For Ti (hcp), we look for the thickness of a film with (11-20) faces that brings the mean nearest-neighbour distance to 2.6924 Å, to within 0.0020 Å, using LDA calculations in SIESTA. Runs can be done only at 4.3, 5.8, 7.2 and 8.7 Å, and at no other settings.

We start at 8.7 Å, which gives 2.7017 Å. Run one used an extreme setting, and its value was too high. That leaves settings on one side only, and 5.8 Å comes next, giving 2.6811 Å. Since the target falls between the results at 5.8 Å and 8.7 Å, we try 7.2 Å, which lies in between. The result is 2.6910 Å. That falls within tolerance, which finishes the search in three runs.